Selecting from crystals of space group Pm-3m by Debye temperature

Among 11 crystals of space group Pm-3m, the aim is a Debye temperature of 420.54 K within 10.00 K. Candidates are calculated one after another with PBEsol in Quantum ESPRESSO.

The table below lists the mean nearest-neighbour distance of each candidate, taken from earlier calculations.

```
candidate  mean nearest-neighbour distance (Å)
Li8Se3S                                  2.513
YPb3S4                                   2.905
HfTi3N4                                  2.149
Na3LiBr4                                 2.914
CsLi3Br4                                 3.138
La3AlN                                   2.724
YIn3N4                                   2.354
Ba3GeSe4                                 3.194
Sc4As3P                                  2.686
SrPb3S4                                  2.956
InNi3N                                   2.067
```

For crystals of space group Pm-3m, earlier results point to a trend: a larger mean nearest-neighbour distance mostly comes with a lower Debye temperature. The choice of candidates follows it.

Starting with YPb3S4, the calculation gives 201.93 K. Too low. Moving to a smaller mean nearest-neighbour distance, the next choice is YIn3N4 (2.354 Å), which yields 514.68 K. From a linear estimate through the last two results, the target lies near a mean nearest-neighbour distance of 2.520 Å. The closest remaining candidate is Li8Se3S, at 2.513 Å, which gives 418.21 K. This is the crystal that was looked for, and the search ends here.